Finding the biaxial strain in the (0001) plane that gives Ti3Ta3Cu2Ru4 (P-3m1) the strain normal to the plane I want

The aim is to locate the biaxial strain in the (0001) plane for which the strain normal to the plane of Ti3Ta3Cu2Ru4 (P-3m1) comes to 1.307 % within 0.200 %, using PBE in the unnamed plane-wave code. Only -2.4, -1.2, +1.2 and +2.4 % are available as settings for the runs.

The first run, at +1.2 %, gives -1.078 %. At this point the result is too low. We know that a crystal that is stretched in a plane usually gets thinner across it, so the search moves to -2.4 %, and that run gives 2.436 %. From a straight line through the last two runs, the target should be met at around -1.2 %. The closest setting is -1.2 %, and it gives 1.178 %. That is within the tolerance of the target, so the search stops here.

For reference, here are all the runs described above, in the order I made them:

| strain (%) | normal strain (%) |
|---|---|
| 1.2 | -1.078 |
| -2.4 | 2.436 |
| -1.2 | 1.178 |